**Identifying a crystal with a prescribed volume per atom among crystals of space group P4/mmm**

The goal was to identify which of 15 crystals of space group P4/mmm has a volume per atom of 13.3 Å³ to within 0.4 Å³. For this purpose, the volume per atom was calculated with r2SCAN in the unnamed plane-wave code, one candidate after another. The table below gives the known mean atomic mass for every candidate.

```
candidate    mean atomic mass (u)
Ga5Sb4N                     84.97
Sr2TiBiO6                   52.81
TiNbN2                      42.20
Ta2AlRu3                   115.35
FeCoSi4                     37.85
HfNbSiC                     77.87
TaAu3                      192.96
Ta3WMo2                    153.10
K2IrMoO6                    46.24
Ti2AlRu                     55.95
Y3Zn2Cu                     76.84
Sc3InN4                     38.21
NaCa2Sb3O10                 39.28
ScInN2                      46.95
Ti4Al3CoCu8                 52.48
```

The choice of candidates was guided by earlier results for crystals of space group P4/mmm, in which a higher mean atomic mass mostly goes together with a larger volume per atom.

The initial calculation, for Sc3InN4, gives 11.7 Å³. This is below the target, so we turned to a crystal with a higher mean atomic mass, namely Sr2TiBiO6 (52.81 u), which gives 13.9 Å³. A straight line through the last two results puts the target at a mean atomic mass of about 48.83 u. Of the candidates left, ScInN2 comes nearest, with 46.95 u. It gives 12.0 Å³. The value falls short of the target, and we therefore selected Ti4Al3CoCu8, whose mean atomic mass of 52.48 u is higher. Its calculation gives 13.4 Å³. This crystal is therefore the one sought, and the search ended after four runs.